Using the chgnet package with CHGNet 0.3.0, we search for the biaxial strain in the (001) plane that brings the mean nearest-neighbour distance of ZnS (zinc blende) to 2.3540 Å within 0.0006 Å. No setting other than -1, -0.5, 0, +0.5 and +1 % can be sampled.

A first calculation at 0 % returns 2.3590 Å.
-1 % is chosen next because the value is too high and stretching a crystal usually moves its atoms apart. This run gives 2.3536 Å.
The search is complete after two runs, since this value matches the target within the tolerance.